Finding the thickness of a film with (100) faces that gives AlCu (C2/m) a prescribed density of states near the Fermi level

Calculations with PBEsol in VASP are used to determine the thickness of a film with (100) faces at which the density of states near the Fermi level of AlCu (C2/m) equals 0.265 states/eV per atom, within 0.007 states/eV per atom. It is assumed that runs are possible at 3.9, 8.8, 13.7 and 18.7 Å and at no other settings.

The first run, at 18.7 Å, gives 0.252 states/eV per atom.

The first run was made at the extreme setting, and the value obtained is too low. Only settings on one side remain, so 8.8 Å is taken next. It gives 0.354 states/eV per atom.

The target is seen to lie between the results at 8.8 Å and 18.7 Å, so 13.7 Å, which lies between them, is tried next. It gives 0.270 states/eV per atom.

The required value, 0.265 states/eV per atom, is reproduced within the tolerance, and the search is concluded.